The search covers 13 crystals of four elements, with the aim of finding a band gap of 3.868 eV (tolerance 0.200 eV). Candidates were calculated one after another with HISS+SOC in the unnamed plane-wave code. Atomic positions and cell parameters were taken from earlier relaxations with HSE06.

The mean atomic mass of each candidate, known beforehand, is listed below.

```
candidate,mean atomic mass (u)
ScGa2InO6 (Imm2),39.5
GaCdSbSe (R3m),95.7
Ag2SnTe2Se (Cmc2_1),111.4
CuSeCN (R3m),42.1
CuCSN (R3m),30.4
Sc3Ga4InO12 (C2/m),36.0
Zn4CdTeSe4 (R3m),81.7
SrAgBiSe3 (P2_1/m),106.9
ScZrTaO6 (P4_2nm),45.9
Mg2ZnSe2S (Cmc2_1),50.7
Lu4GeSnTe2 (I-4),143.3
Sr2ZnBiP (P2_1/m),96.1
ScGa4In3O12 (C2/m),43.0
```

For crystals of four elements, earlier results indicate that the band gap tends to be smaller when the mean atomic mass is higher. This was used to select the next candidate. First, Lu4GeSnTe2 was calculated. The result is 0.869 eV. The result is too low. The next candidate, GaCdSbSe, has a lower mean atomic mass (95.7 u) and gives 0.977 eV. This is below the target, so a crystal with a lower mean atomic mass was chosen next: ScZrTaO6, whose mean atomic mass is 45.9 u. It gives 5.764 eV. The value lies above the target. Zn4CdTeSe4, whose mean atomic mass is higher at 81.7 u, was calculated next and gives 0.643 eV. Connecting the last two results by a straight line gives a mean atomic mass of about 59.2 u for the target. The next candidate, Mg2ZnSe2S (50.7 u), gives 3.894 eV. The result matches the target of 3.868 eV within the tolerance, so this is the crystal sought.